This entry searches 11 crystals of space group Cm for one with a Young's modulus of 23.60 GPa, within 5.00 GPa. Each candidate is calculated in turn with PET-MAD-S 1.6 in UPET.

The mean nearest-neighbour distance of each candidate comes from earlier calculations and is collected in the following table.

| candidate | mean nearest-neighbour distance (Å) |
|---|---|
| Sc6AlInN8 | 2.196 |
| CsK3Se6 | 2.789 |
| Y3ScGaInN6 | 2.238 |
| Al5GaSbAs3P2 | 2.432 |
| Mg10Al3Cd | 2.873 |
| HfMoO5 | 1.838 |
| Y3ScGa2N6 | 2.064 |
| MgCdSn3Se5 | 2.808 |
| Na2Bi2TeS3 | 2.863 |
| Al2Ga5InAs8 | 2.464 |
| Al4In2SbAs3P2 | 2.456 |

In earlier results for crystals of space group Cm, the ones with a larger mean nearest-neighbour distance mostly had a lower Young's modulus. This serves as a guide for the search. The first crystal calculated is Y3ScGa2N6. Its Young's modulus is 121.77 GPa. That is above the target. Next comes Al5GaSbAs3P2, with a larger mean nearest-neighbour distance of 2.432 Å, and it gives 98.93 GPa. That is too high, so the next candidate has a larger mean nearest-neighbour distance: MgCdSn3Se5, with 2.808 Å. It gives 27.35 GPa. That is close enough to 23.60 GPa, which makes this the crystal the search was after.